Volume per atom of ZrPtGe (half-Heusler) against biaxial strain in the (111) plane, aiming for a target value

Runs with PBEsol in Quantum ESPRESSO 7.5 are used to pin down the biaxial strain in the (111) plane at which the volume per atom of ZrPtGe (half-Heusler) equals 19.44 Å³, to within 0.05 Å³. We can run at -2, -1, 0, +1 and +2 % and at no other settings.

First run at 0 %: 19.18 Å³.

+1 % was chosen next because stretching a crystal usually gives it more volume and the last value was too low. It comes out at 19.41 Å³. This meets the target of 19.44 Å³ to within the tolerance, and the search ends.